Worked example: finding the strain along the line at right angles to a shortest lattice vector under uniaxial stress at which W2MoSe3S3 (single layer) reaches a chosen minimum direct gap

We want the strain along the line at right angles to a shortest lattice vector under uniaxial stress that brings the minimum direct gap of W2MoSe3S3 (single layer) to 1.560 eV, with a tolerance of 0.009 eV. To find it, we run calculations with PBEsol in GPAW 26.7.0 at several settings. For this exercise, a calculation can be done at 0, +1.2, +2.4 and +3.6 %, but not in between or beyond these values.

We start at 0 %. The result is 1.737 eV. We began at one end of the range and got a value above the target. The search can only continue in one direction now. Trying +1.2 % gives 1.678 eV. Using a linear estimate through the last two points gives about +3.6 %. The nearest setting is +3.6 %, and there the value is 1.560 eV. That is within the tolerance of the target, so no further runs are needed.